The question addressed here is which strain along the line at right angles to a shortest lattice vector under uniaxial stress brings the mean nearest-neighbour distance of WMoS4 (single layer) to 2.388 Å, to within 0.001 Å, and it is answered by a series of Stillinger-Weber calculations with LAMMPS. Only the settings 0, +1, +2 and +3 % are admissible in the runs, which means that the search proceeds over these values alone.

We begin at 0 %, where the calculation yields 2.384 Å.

As the current result is too low and stretching a crystal usually moves its atoms apart, the search continues on the side this indicates, with +1 %. That run gives 2.388 Å.

Since this falls inside the tolerance, the search ends, after two runs in total.